### Selecting from crystals of space group R3m a crystal of given minimum optical phonon frequency

Among 12 crystals of space group R3m, we seek one whose minimum optical phonon frequency is 33.5 cm⁻¹ within 4.0 cm⁻¹, calculating candidates one by one with PET-MAD-S 1.6+D3(BJ) in UPET 0.3.1.

Previous calculations provide the volume per atom for all of the candidates. These values are given below.

| candidate | volume per atom (Å³) |
|---|---|
| Mg5Se2S3 | 23.721 |
| ZnAlGaO4 | 10.204 |
| ScBi2SbTe6 | 33.000 |
| BiSbS3 | 24.964 |
| InBiTeSe2 | 28.858 |
| ZnGeN2 | 11.389 |
| SnPbSbP | 36.107 |
| GaInSe2 | 26.740 |
| GaAgTeS | 25.934 |
| Cd4HgTe3Se2 | 32.143 |
| AlIn4Sb5 | 33.288 |
| Al3GaSbAs3 | 24.099 |

The choice is guided by earlier results for crystals of space group R3m, in which the minimum optical phonon frequency is mostly lower where the volume per atom is larger.

The first candidate is ScBi2SbTe6, whose minimum optical phonon frequency comes out at 17.9 cm⁻¹. The next candidate, InBiTeSe2, has a smaller volume per atom, namely 28.858 Å³, since the last result was too low. Its value is 30.8 cm⁻¹. This is the crystal that was looked for, and no further candidates need be examined.